### Finding the thickness of a film with (110) faces that gives CdTe (zinc blende) its target electron affinity

At which thickness of a film with (110) faces does the electron affinity of CdTe (zinc blende) hit 4.02 eV, within 0.03 eV? We find out by running PBE calculations in GPAW. For this study, runs are limited to 4.7, 7, 9.4 and 11.7 Å, with nothing in between.

We start at 7 Å and get 3.81 eV. That is too low, and one run does not show which way to move, so the second run goes at 9.4 Å. It gives 3.92 eV.

That moved toward the target but fell short, so we push on to 11.7 Å and get 4.02 eV. Close enough to the target of 4.02 eV, so we are done after three runs.